Among 12 crystals of space group I4/mmm, one with an elastic constant C11 of 101.59 GPa within 9.00 GPa is sought. PET-OMat-S calculations in UPET 0.3.1 treat one candidate at a time. Known volume per atom of the candidates, from earlier calculations:

| candidate | volume per atom (Å³) |
|---|---|
| Al2Fe | 12.755 |
| ThFe2 | 19.299 |
| LaMn4Ga8 | 16.089 |
| Y2GaN3 | 13.539 |
| GaRe3 | 14.943 |
| Fe2NiPt | 11.791 |
| Hf4NbN5 | 11.548 |
| AlCo3Pb2 | 15.881 |
| Al7CuRu8 | 13.468 |
| BaGa2B2 | 17.566 |
| ThFe2Si2 | 15.688 |
| Be12Pt | 8.428 |

Among crystals of space group I4/mmm, a larger volume per atom has mostly gone with a lower elastic constant C11 in earlier results. The choice of the next candidate relies on this, within crystals of space group I4/mmm only. The search begins with AlCo3Pb2, whose elastic constant C11 comes out at 129.51 GPa. The result exceeds the target. Next is LaMn4Ga8, whose volume per atom is larger at 16.089 Å³, and it gives 147.85 GPa. LaMn4Ga8 goes against the expected trend and lands further from the target. The volume per atom alone does not decide, and the search goes on. The next candidate, BaGa2B2, has a larger volume per atom of 17.566 Å³ and gives 139.34 GPa. This is too high, so a crystal with a larger volume per atom is next: ThFe2, with 19.299 Å³. It gives 96.94 GPa. With this result the crystal meets the target of 101.59 GPa, after four runs in all.